Among 14 crystals of space group Cm, which one reaches a band gap of 2.298 eV, to within 0.100 eV? Candidates are calculated one by one with PBE+D3(BJ) in CP2K. Below, the candidates are listed with their volume per atom, taken from earlier calculations.

```
candidate     volume per atom (Å³)
AlGa3O6                     10.586
GaAlSb2                     29.190
GaB4P5                      12.928
Ga4As3P                     22.284
AlIn4Sb3As2                 31.363
In4As3P                     27.947
AlAgBr2Cl2                  24.336
Al4As3P                     22.086
Al3InN4                     11.693
LiAlBr2Cl2                  22.340
Li3PSeS3                    19.346
Al4SbAs2P                   23.604
AlGa2In9As12                27.328
Al3In2SbAs4                 26.087
```

Among crystals of space group Cm, the volume per atom and the band gap have mostly moved in opposite directions in earlier results: where the volume per atom is larger, the band gap is usually smaller. The search uses this as a guide.

I start with Al4SbAs2P, which gives 0.903 eV. Too low, so I pick GaB4P5, whose volume per atom is smaller at 12.928 Å³. Its result is 0.436 eV. Against the tendency, GaB4P5 moved the value away from the target. Volume per atom is clearly not all that counts. I continue. Since the value is too low, a smaller volume per atom is needed. AlGa3O6 has 10.586 Å³ and gives 2.511 eV. A linear estimate from the last two results gives a volume per atom of about 10.826 Å³. The closest remaining candidate is Al3InN4 (11.693 Å³). Its result is 2.273 eV. The search is complete after four runs, since this crystal is the one that was looked for.